Among 14 crystals that contain phosphorus, the search is for a crystal with a formation energy of -0.865 eV/atom, allowing 0.090 eV/atom. Each candidate's formation energy is computed in turn with PBE+U in VASP 6.6.1.

For each candidate, the mean atomic mass is available in advance, as shown here.

```
candidate      structure  mean atomic mass (u)
CrPO4               Cmcm                  24.5
VPO4                Cmcm                  24.3
NaFeP3O9           P-6c2                  22.6
Eu2Cd2SiP           Pmmn                  98.0
Sr3Eu2Sn2P6         Pbam                  76.2
Ca2CrP2O9         P2_1/m                  24.1
Ni2PO5          I4_1/amd                  28.5
Sr2MnP2O8           C2/m                  32.3
Sr11Eu3Sn3P12         R3                  74.1
Rb2Fe2P2O9           P-1                  32.6
BaMn2P2O8            P-3                  33.6
Gd2Er3Sn2P          Amm2                 135.6
Mn3BPO7               Cm                  26.5
MnSbPO5             C2/m                  36.0
```

The choice of candidates is guided by a trend seen in earlier results for crystals that contain phosphorus, in which a higher mean atomic mass is mostly accompanied by a higher formation energy.

The search starts with Ni2PO5, which gives -1.860 eV/atom. Too low, then. Moving to a higher mean atomic mass leads to Sr11Eu3Sn3P12 (74.1 u), for which the calculation returns -0.981 eV/atom. Linear estimation gives a mean atomic mass of about 80.1 u for the target. Among the candidates left, Sr3Eu2Sn2P6 lies nearest at 76.2 u, and its result is -0.873 eV/atom. The result identifies this crystal as the one sought, which concludes the search.